Target: a density of 10.140 g/cm³, within 0.400 g/cm³, among 13 crystals of space group C2/m. Each candidate is calculated with PET-MAD-S 1.6 in UPET 0.3.1, one after the other.

For all candidates, the mean atomic mass is known beforehand:

\begin{tabular}{lr}
\hline
candidate & mean atomic mass (u) \\
\hline
Zr5TiN6 & 49.0 \\
Zr4HfTa2N7 & 71.7 \\
TiNbAl6 & 37.8 \\
In2Si2O7 & 36.2 \\
Sr4VAlO8 & 39.7 \\
Ta3NbC2 & 110.0 \\
Ba2TaBiO6 & 76.1 \\
YSc6InN8 & 36.6 \\
NbGaO4 & 37.8 \\
SiGePb2O8 & 53.6 \\
Sc2AlN3 & 26.5 \\
Ag & 107.9 \\
LuZrAu4 & 175.7 \\
\hline
\end{tabular}

Earlier results for crystals of space group C2/m show that those with a higher mean atomic mass mostly have a higher density. The search uses this to choose the next candidate. The first run, for Sr4VAlO8, yields a density of 5.135 g/cm³. To raise the result, the search moves to a higher mean atomic mass, choosing Ag (107.9 u). Its result is 10.258 g/cm³. This crystal meets the target of 10.140 g/cm³, found after two runs.